A wanted effective hole mass among crystals of three elements

I look for an effective hole mass of 1.7 mₑ, within 0.1 mₑ, among 8 crystals of three elements. Each candidate is calculated separately with r2SCAN+rVV10 in VASP. All structures had been relaxed with r2SCAN+D3(BJ) first. Earlier calculations give the band gap of each candidate:

| candidate | structure | band gap (eV) |
|---|---|---|
| WMo3S8 | Imm2 | 0.993 |
| GaIn3Te4 | Pm | 0.571 |
| Ga7InSe8 | P3m1 | 1.226 |
| ZrHf3Se8 | P-1 | 0.724 |
| Ga2SeS | C2/m | 1.646 |
| GaInSe2 | P-3m1 | 0.910 |
| Sc6Te7Se2 | C2/m | 0.948 |
| SiGeS4 | Pbcm | 2.454 |

Previous results for crystals of three elements link band gap and effective hole mass. Those with a larger band gap mostly have a larger effective hole mass, and I choose on that basis. GaInSe2 comes first. It gives 0.2 mₑ. Too low a result was obtained, and the next candidate, Ga2SeS, was picked for its larger band gap of 1.646 eV. Its result is 0.4 mₑ. That is below the target. Next is SiGeS4, with a larger band gap of 2.454 eV. Result: 1.6 mₑ. This crystal fits, which ends the search.